Which share of W replaced by Mo gives WSiGe (I4mm) a mean nearest-neighbour distance of 2.6403 Å, within 0.0006 Å? Each run is a PET-OMat-S calculation in UPET. Runs are limited to 0, 25, 50, 75 and 100 %.

At 100 % the calculation gives 2.6385 Å.

The first run used a setting at one end of the available range, and its value came out too low. Only settings on one side remain, so the next run uses 75 %. It gives 2.6414 Å. No setting meets the tolerance. The target of 2.6403 Å lies between the results for 75 % and 100 %, two neighbouring settings, but neither is close enough. The closer one is 75 %, at 2.6414 Å. A straight line between the two results reaches 2.6403 Å at about 84 %.